Among 11 crystals of space group R3c, the aim is to find one with a Young's modulus of 179.55 GPa, within 7.00 GPa, by calculating the Young's modulus with PET-OMAD-S in UPET for one candidate after another.

For each candidate, earlier calculations give the mean nearest-neighbour distance shown in the table.

| candidate | mean nearest-neighbour distance (Å) |
|---|---|
| Zr3CN | 2.26 |
| Zr3PC | 2.34 |
| NaNbO3 | 2.00 |
| ScGaO3 | 1.96 |
| GaInO3 | 1.98 |
| AlGaSe3 | 2.52 |
| ScAlO3 | 1.91 |
| AlGaS3 | 2.37 |
| GaInS3 | 2.41 |
| AlGaO3 | 1.89 |
| InBiS3 | 2.60 |

Since earlier results for crystals of space group R3c show a larger mean nearest-neighbour distance mostly going with a lower Young's modulus, the candidates are chosen accordingly.

To begin with, InBiS3 is calculated and yields 46.27 GPa.

With the result below the target, Zr3CN is chosen for its smaller mean nearest-neighbour distance of 2.26 Å. It gives 243.48 GPa.

By a linear estimate from the last two results, the target corresponds to a mean nearest-neighbour distance of about 2.37 Å. The closest remaining candidate, AlGaS3 at 2.37 Å, gives 108.64 GPa.

Taking a straight line through the last two results, a mean nearest-neighbour distance of about 2.31 Å should meet the target. This makes Zr3PC, at 2.34 Å, the next choice, and it gives 178.55 GPa.

Since this is within the tolerance of the target value, this crystal is the one that was looked for, found after four runs.